Calculations with HSE06@PBE in GPAW 26.7.0 were used to find, among 10 crystals of space group C2/m, one whose minimum direct gap is 0.69 eV, within 0.10 eV. One candidate was calculated at a time. Structural relaxation had been carried out beforehand with PBE+D3(BJ). The following table lists the mean atomic mass of each candidate, as already known:

\begin{tabular}{lr}
\hline
candidate & mean atomic mass (u) \\
\hline
Hg3Bi2S2Cl8 & 91 \\
W2TeSe3 & 122 \\
InBr3 & 89 \\
B2PN & 17 \\
WSeS & 98 \\
InBiSe3 & 112 \\
WTeSe & 130 \\
Bi4TeSe5 & 136 \\
MgZnCl4 & 39 \\
CdSiO3 & 38 \\
\hline
\end{tabular}

The candidates were chosen with the help of earlier results for crystals of space group C2/m, in which a higher mean atomic mass mostly goes together with a smaller minimum direct gap.

The search was started with MgZnCl4, which gave 5.91 eV. Too high a result was obtained, and the next candidate, Bi4TeSe5, was picked for its higher mean atomic mass of 136 u. Its result is 0.61 eV. This agrees with the target of 0.69 eV within the tolerance, and the search was concluded with this crystal. In total, two runs were made.